**Screening crystals of space group Imm2 for a given density**

Using RPBE in SIESTA, I calculate the density of one candidate at a time, looking among 11 crystals of space group Imm2 for a value of 11.64 g/cm³ within 0.30 g/cm³.

The mean atomic mass is already known for each candidate, as listed below.

| candidate | mean atomic mass (u) |
|---|---|
| TaNbC2 | 74.47 |
| NiIrRuSi6 | 57.83 |
| Zr3HfTiN5 | 57.01 |
| VMoN2 | 43.73 |
| Si3C | 24.07 |
| In3As2P | 87.55 |
| NbWMo2 | 117.16 |
| TiNbMo2 | 83.17 |
| SiC | 20.05 |
| VWN2 | 65.70 |
| Si3Sn | 50.74 |

Among crystals of space group Imm2, a higher mean atomic mass has mostly gone with a higher density in earlier results. This guides which candidate I try next. First, TaNbC2: 10.48 g/cm³. Below the target, so the next candidate should have a higher mean atomic mass. TiNbMo2, at 83.17 u, gives 8.22 g/cm³. Contrary to the rule of thumb, the result for TiNbMo2 drifted away from the target. The mean atomic mass is not the only factor. Since the value falls short, I move to a higher mean atomic mass and choose NbWMo2 (117.16 u). The result is 11.68 g/cm³. It matches the target of 11.64 g/cm³, and I stop after three runs.